## Longitudinal speed of sound among crystals that contain tungsten

Target: longitudinal speed of sound of 6.136 km/s, tolerance 0.100 km/s, among 10 crystals that contain tungsten. Longitudinal speed of sound is computed per candidate, using LDA in Quantum ESPRESSO 7.5.

For each candidate, volume per atom is already known from earlier calculations:

| candidate | structure | volume per atom (Å³) |
|---|---|---|
| WP | WC type | 14.04 |
| RuWSi | half-Heusler | 15.75 |
| PtWMo2 | P4/mmm | 14.94 |
| Ta2PtW | P4/mmm | 16.09 |
| WN | WC type | 9.92 |
| WO3 | P6/mmm | 14.82 |
| Ti2PtW | P4/mmm | 14.82 |
| WMoN2 | Pmm2 | 9.83 |
| CrWMo2N4 | P-3m1 | 9.25 |
| WO3 | ReO3 type | 13.57 |

Guide for the selection: in earlier results for crystals that contain tungsten, volumes per atom and longitudinal speeds of sound mostly move in opposite directions.

1. CrWMo2N4 is run first and gives 8.174 km/s.
2. Result too high. Next candidate WO3 (ReO3 type), volume per atom 13.57 Å³, larger than before. Result 7.897 km/s.
3. This is too high, so a crystal with a larger volume per atom comes next: Ta2PtW, whose volume per atom is 16.09 Å³. It gives 4.553 km/s.
4. From a linear estimate, the target lies at a volume per atom of about 14.90 Å³. PtWMo2 has 14.94 Å³ and yields 5.581 km/s.
5. Line through the last two results: volume per atom ≈ 14.32 Å³. Nearest candidate left is WP at 14.04 Å³. It gives 6.130 km/s.

Target met. This crystal ends the search after five runs.